Finding the biaxial strain in the (010) plane that gives SiGe4 (Imma) a set density

For SiGe4 (Imma), the biaxial strain in the (010) plane that gives a density of 4.57 g/cm³, within 0.02 g/cm³, is sought with PBE calculations in CP2K. Available settings for runs: -3, -2, -1 and 0 %, and none in between.

At 0 %, the result is 4.54 g/cm³.

The value so far is too low. Since stretching a crystal usually lowers its density, the next run uses −1 %, which gives 4.62 g/cm³. The search ends without a match. The target of 4.57 g/cm³ falls between the results for −1 % and 0 %, both outside tolerance. 0 % comes closest with 4.54 g/cm³, and linear interpolation puts the target at about −0.4 %.